## Picking one of the crystals of space group I4_1/amd by its formation energy

Which of 13 crystals of space group I4_1/amd has a formation energy of -2.056 eV/atom, within 0.100 eV/atom? To find out, we calculate the formation energy for one candidate after another with PBEsol in GPAW. From previous calculations we already know the volume per atom of each candidate. These values are listed here.

| candidate | volume per atom (Å³) |
|---|---|
| TaO2 | 11.668 |
| ScPO4 | 10.488 |
| LuAsO4 | 12.671 |
| HfTiSe4 | 25.149 |
| MgZnO2 | 9.543 |
| Ti2N | 12.374 |
| FeCo | 10.937 |
| WMo | 15.511 |
| RuO2 | 11.786 |
| LiAu | 15.966 |
| Ge2Sn | 26.662 |
| AgBiSe2 | 23.916 |
| LuPO4 | 11.498 |

To pick candidates, we rely on what earlier results for crystals of space group I4_1/amd show: those with a larger volume per atom mostly also have a higher formation energy.

For LiAu, the first candidate, the calculation yields -0.454 eV/atom. Because the result is too high, we choose MgZnO2 next, whose volume per atom of 9.543 Å³ is smaller. Its value is -2.072 eV/atom. That matches the target of -2.056 eV/atom closely enough, and this crystal is the one the search was after.